Among 11 crystals of space group Pm-3m that contain sulfur, one is sought whose volume per atom equals 17.87 Å³ to within 0.40 Å³. Candidates are calculated one by one with SevenNet-l3i5 in SevenNet 0.13.0.

The mean atomic mass of each candidate is already known and is listed below.

\begin{tabular}{lr}
\hline
candidate & mean atomic mass (u) \\
\hline
Sn3PbS4 & 86 \\
Pb4Te3S & 155 \\
Te5S3 & 92 \\
ScZr3S4 & 56 \\
MgZn3S4 & 44 \\
Pt4SeS3 & 119 \\
S & 32 \\
Mg3ZnSeS3 & 39 \\
SnPb3S4 & 109 \\
ZnPb3S4 & 102 \\
Mg3ZnS4 & 33 \\
\hline
\end{tabular}

Among crystals of space group Pm-3m that contain sulfur, a higher mean atomic mass has mostly gone with a larger volume per atom in earlier results. The choice of candidates follows this.

For the first candidate, Sn3PbS4, the calculated volume per atom is 25.44 Å³. The result exceeds the target. The next candidate should have a lower mean atomic mass, and S, at 32 u, is chosen. It yields 17.01 Å³. A straight line through the two most recent points reaches the target at a mean atomic mass of roughly 38 u. The nearest candidate left is Mg3ZnSeS3, at 39 u, and its result is 18.40 Å³. Since the value is too high, the search moves to a lower mean atomic mass. Mg3ZnS4, with 33 u, gives 17.65 Å³. The target was 17.87 Å³. This crystal meets it within the tolerance, so the search stops here.